### The share of S replaced by Te at which SrS (rock salt) reaches a target Debye temperature

We ask at which share of S replaced by Te the Debye temperature of SrS (rock salt) reaches 334 K, within 6 K. We answer this with PBEsol calculations in Quantum ESPRESSO. Calculations are available only at 0, 25, 50, 75 and 100 %.

The first run, at 75 %, gives 231 K.

This value is too low. One run does not show the direction, so we try 50 %. It gives 257 K.

The last step approached the target without reaching it. We push on to 0 % and obtain 337 K.

It matches 334 K within the tolerance. The search ends after three runs.